For SnPb4Se5 (I4/mmm), the strain along [001] under uniaxial stress is sought at which the density comes to 7.951 g/cm³, with a tolerance of 0.010 g/cm³. Each run is a PET-OMAD-S calculation in UPET 0.3.1. Calculations are available only at -1.6, -0.8, 0, +0.8 and +1.6 %.

At +0.8 %, the starting point, the value is 7.898 g/cm³. It is known that stretching a crystal usually lowers its density. Given a result that is too low, the search continued with 0 %, which gave 7.950 g/cm³. This meets the target 7.951 g/cm³ within the tolerance, and no further run is needed.